For a set of 11 crystals that contain platinum, a candidate with a minimum optical phonon frequency of 98 cm⁻¹, within 4 cm⁻¹, was sought. The calculations were performed with the unnamed plane-wave code and PBEsol, one candidate at a time. Values of the mean nearest-neighbour distance are available from earlier calculations for all candidates and are collected in the following table.

```
candidate,mean nearest-neighbour distance (Å)
Pd2Pt7 (P-31m),2.75
Al6NiCuPt2 (P3m1),2.47
BaPtSi3 (I4mm),2.62
Rb2PtCl6 (Fm-3m),2.58
Pd3Pt (Cu3Au type),2.75
PtRh3 (Cu3Au type),2.70
TaPt (P4/nmm),2.68
PtAs (NiAs type),2.61
Au3Pt (Cu3Au type),2.86
AlCuPt2 (I4/mmm),2.63
Pt3Rh (Cu3Au type),2.75
```

The choice of the next candidate was based on earlier results for crystals that contain platinum, according to which a larger mean nearest-neighbour distance is mostly accompanied by a higher minimum optical phonon frequency. The first candidate was PtRh3, for which a minimum optical phonon frequency of 163 cm⁻¹ was obtained. This result is too high, so a crystal with a smaller mean nearest-neighbour distance was chosen next: Al6NiCuPt2, whose mean nearest-neighbour distance is 2.47 Å. It gave 72 cm⁻¹. According to a linear estimate, the target corresponded to a mean nearest-neighbour distance of about 2.54 Å. The next candidate was Rb2PtCl6 (2.58 Å), which gave 45 cm⁻¹. Contrary to expectation, the value obtained for Rb2PtCl6 lies further from the target, showing that the mean nearest-neighbour distance alone does not govern the outcome. The search was continued. Since the value fell short of the target, TaPt, with a larger mean nearest-neighbour distance of 2.68 Å, was calculated next, yielding 114 cm⁻¹. Fitting a straight line to the last two results pointed to a mean nearest-neighbour distance of about 2.66 Å. Next was AlCuPt2, with 2.63 Å, the nearest available. Result: 95 cm⁻¹. Agreement within the tolerance was thereby obtained, and the search among the crystals was ended after five runs.